The volume per atom of Mo2TeS3 (P-6m2) as a function of biaxial strain in the (0001) plane

The aim was to find the biaxial strain in the (0001) plane at which the volume per atom of Mo2TeS3 (P-6m2) came to 19.32 Å³, within 0.05 Å³. The runs used MACE-MPA-0+D3(BJ) in MACE 0.3.16. Only a fixed set of settings was available for the simulations: -2, -1, 0, +1 and +2 %.

A first calculation at −1 % yielded 18.78 Å³.

With the current value too low, the search drew on a basic fact: stretching a crystal usually gives it more volume. Following it, the next run was made at +1 % and gave 19.32 Å³. That was close enough to 19.32 Å³, and the search ended after two runs.